### Tuning the density of GaAl3N4 (Pm-3m) by pressure

Calculations with PBEsol, run in VASP, were set up to find the pressure at which the density of GaAl3N4 (Pm-3m) reached 5.17 g/cm³, give or take 0.01 g/cm³. Only a fixed set of settings was available for the simulations: 0, 3, 6, 9 and 12 GPa.

Starting at 0 GPa, the calculation returned 5.00 g/cm³. The value so far was too low. Since pressure raises the density, the next run used 6 GPa, which gave 5.11 g/cm³. Drawing a straight line through the two latest results suggested about 9.3 GPa. The nearest setting, 9 GPa, gave 5.17 g/cm³. That was close enough to 5.17 g/cm³, and the search ended after three runs.